For Y2Sc2AlN5 (Cm), the share of Sc replaced by Pb is varied until the distance to the site's neighbours equals 2.543 Å within 0.010 Å. Each run uses MACE-MPA-0 in MACE. The available settings are restricted to 0, 10, 16.67 and 25 %.

At 16.67 %, the first calculation yields 2.493 Å. The result falls short of the target, and one run gives no direction. The second run, at 10 %, yields 2.480 Å. Wrong direction. The next setting, 25 %, lies on the opposite side and yields 2.549 Å. This is within the tolerance of the target, and the search stops after three runs. Interpolation between the runs places an exact value of 2.543 Å at about 24.11 %.

The table that follows summarizes every run, in the order in which it was made.

```
share replaced (%)	mean distance to neighbours (Å)
16.67	2.493
10	2.480
25	2.549
```